Runs with rev-vdW-DF2 in VASP are used to locate the strain along [100] under uniaxial stress at which the uniaxial stress of Ge4TeSeS2 (Pm) equals −0.24 GPa, within 0.04 GPa. Only the following settings are open for runs: -2, -1, +1 and +2 %.

At +1 % the first run gives 0.21 GPa. So far the value is too high. The next run uses −2 %, chosen because more stretching needs more tensile stress. It gives −0.44 GPa. A straight line through the last two runs reaches the target at about −1.1 %. Nearest available setting −1 %: −0.22 GPa. The target was −0.24 GPa, and this result is within tolerance. Done.